This part of the work searches over biaxial strain in the (111) plane for Cs2NaBiI6 (Fm-3m) until its strain normal to the plane matches -1.365 % to within 0.200 %, using PBE calculations in VASP. For now, the set of settings we can run is limited to -1.5, -0.75, +0.75 and +1.5 %.

The first run, at +0.75 %, gives -0.782 %. So far the result is too high. Since a crystal that is stretched in a plane usually gets thinner across it, we moved to +1.5 % next, and that gave -1.504 %. With that inside the tolerance, we can stop. The search used two runs altogether. For exactly -1.365 %, interpolation between the runs gives a setting of about +1.356 %.